# Locating a required maximum atomic spin moment among crystals of space group Immm

From a set of 14 crystals of space group Immm, a crystal with a maximum atomic spin moment of 3.55 μB, within 0.20 μB, is to be found. For this, PBE+U calculations in VASP are carried out on one candidate after another.

The following table gives, for each candidate, the volume per atom taken from earlier calculations.

```
candidate	volume per atom (Å³)
Sr3Co2O5	14.6
Gd3Zn8Rh3	18.2
Gd3Fe4Ge4	17.9
Eu2CoMoO6	12.7
CaEu2Zn8	22.2
Mn3Fe4PbO12	10.8
Gd3Co6Sn5	18.7
Ba2GdZnHg10	27.9
LuCo7O12	9.1
BaSr2Mn2O5	16.1
Gd3Ga8Pt3	18.8
Ba2SrNi2O5	16.1
GdPtGe2	20.0
LaGd2Ni4P4	16.5
```

The choice of the next candidate is guided by earlier results for crystals of space group Immm, in which a larger volume per atom is mostly accompanied by a larger maximum atomic spin moment.

Beginning with Gd3Co6Sn5, the calculation yields a maximum atomic spin moment of 6.97 μB. This is above the target, so a crystal with a smaller volume per atom is taken next. The choice is Mn3Fe4PbO12, whose volume per atom is 10.8 Å³, and it gives 4.25 μB. Since the value exceeds the target, the next candidate should have a smaller volume per atom. The calculation for LuCo7O12, whose volume per atom is 9.1 Å³, gives 1.98 μB. This concludes the search without a suitable crystal. The computed values, read together with the search rule, indicate that the wanted volume per atom lies between 9.1 Å³ and 10.8 Å³. The list of untried candidates contains none in that range. The nearest result was 4.25 μB, found for Mn3Fe4PbO12.